Target: a mean nearest-neighbour distance of 2.767 Å, within 0.030 Å, among 10 crystals of space group R3m. Each candidate is calculated in turn with optB88-vdW in SIESTA.

The mean atomic mass of every candidate is already known and is listed below.

| candidate | mean atomic mass (u) |
|---|---|
| LiYH2F2 | 22.6 |
| ZnSe | 72.2 |
| WTe2 | 146.3 |
| AlNiRhIr | 95.2 |
| Sc4Ge2Te5Se3 | 85.7 |
| GaTlTeSe | 120.2 |
| LiScH2F2 | 15.3 |
| In2SeS | 85.2 |
| LiLaH2F2 | 31.0 |
| Hg7Se3S4 | 126.4 |

For crystals of space group R3m, earlier results link a higher mean atomic mass to a larger mean nearest-neighbour distance in most cases. The choice of candidates follows that trend.

The first candidate is ZnSe, and its mean nearest-neighbour distance comes out as 2.472 Å.

The value is below target. A higher mean atomic mass should help, so GaTlTeSe (mean atomic mass 120.2 u) was run next and gives 2.720 Å.

Drawing a straight line through the last two points places the target near a mean atomic mass of 129.3 u. Hg7Se3S4 (126.4 u) is nearest among those left and gives 2.627 Å.

The result for Hg7Se3S4 moved away from the target, against the rule of thumb, so mean atomic mass is not all that counts. The search continues. Since the result falls short, WTe2 is chosen for its higher mean atomic mass of 146.3 u. Result: 2.771 Å.

The crystal meets the requirement, so no further candidates are checked. Total: four runs.